## Searching crystals of space group P-62m for a wanted Debye temperature

I looked for a crystal among 10 crystals of space group P-62m whose Debye temperature is 324 K, allowing 7 K either way, using PBEsol in VASP on one candidate at a time.

The mean nearest-neighbour distance of each candidate is known from earlier calculations:

```
candidate    mean nearest-neighbour distance (Å)
Sc6GaTe2                                    2.86
Rh5Mo                                       2.66
HfTiSi                                      2.63
NaCaP                                       2.88
Ca3Ag3As2P                                  2.78
Mg6Se5S                                     2.67
NaSrSb                                      3.23
Zr3Al3Cu2Pt                                 2.60
BaNaP                                       3.10
TaPdSi                                      2.49
```

I rely on a trend seen in earlier results for crystals of space group P-62m: those with a larger mean nearest-neighbour distance mostly have a lower Debye temperature. For NaCaP, the first candidate, I get 441 K. The result is too high. Next is NaSrSb, whose mean nearest-neighbour distance is larger at 3.23 Å, and it gives 246 K. Drawing a straight line through the two most recent results, the target corresponds to a mean nearest-neighbour distance of roughly 3.09 Å. Of the candidates left, BaNaP (3.10 Å) is nearest, and its result is 273 K. This entry ends the search. Judging by the computed values and the rule I followed, the target crystal would need a mean nearest-neighbour distance from 2.88 Å to 3.10 Å. I could not find an untried candidate within those bounds. Of all results, BaNaP's 273 K was the closest.